Searching elemental crystals for a given bulk modulus

Among 15 elemental crystals, one is sought whose bulk modulus is 435 GPa, within 20 GPa. Each candidate is calculated in turn, using PBEsol in GPAW 26.7.0. The table below lists the mean nearest-neighbour distance of each candidate. These values come from earlier calculations.

| candidate | structure | mean nearest-neighbour distance (Å) |
|---|---|---|
| Si | I4_1/amd | 2.483 |
| Te | Pmma | 3.091 |
| La | hcp | 3.654 |
| C | P4_32_12 | 1.563 |
| V | bcc | 2.569 |
| Na | hcp | 3.683 |
| Hf | fcc | 3.130 |
| C | Ia-3 | 1.454 |
| Te | P3_121 | 2.904 |
| Ge | P4_32_12 | 2.490 |
| Mg | hcp | 3.163 |
| Ag | hcp | 2.866 |
| La | fcc | 3.620 |
| Ca | P6_3/mmc | 3.849 |
| Ba | fcc | 4.367 |

Among elemental crystals, the mean nearest-neighbour distance and the bulk modulus mostly move in opposite directions. So a larger mean nearest-neighbour distance points to a lower bulk modulus. This guides the next choice.

The search starts with Hf. It gives 109 GPa. This lies below the target. A crystal with a smaller mean nearest-neighbour distance is tried next: C (P4_32_12), at 1.563 Å. The result is 421 GPa. The value is close enough to 435 GPa. This crystal is therefore the answer.